The share of Cd replaced by Mg that gives LaCd4 (I4/mmm) a chosen density

For LaCd4 (I4/mmm), the density depends on share of Cd replaced by Mg. The aim is a value of 5.577 g/cm³, within 0.200 g/cm³. The calculations are done with PBEsol in SIESTA. The settings at which a calculation may be performed are restricted to 0, 37.5, 62.5, 87.5 and 100 %.

Start at 37.5 %. The result is 6.056 g/cm³.

The value is too high. With one run, the direction is open. A second run at 0 % yields 8.002 g/cm³.

The result got worse. The search turns around to 87.5 %. The value there is 3.533 g/cm³.

Between 37.5 % and 87.5 % the value crosses the target. A run at 62.5 % is made inside that range. It yields 4.816 g/cm³.

Here the search stops without success. The results for 37.5 % and 62.5 % lie on either side of 5.577 g/cm³. No setting sits between these two. Neither result falls within the tolerance. Of the two, 37.5 % is closer, giving 6.056 g/cm³. A linear estimate places the target near 47 %.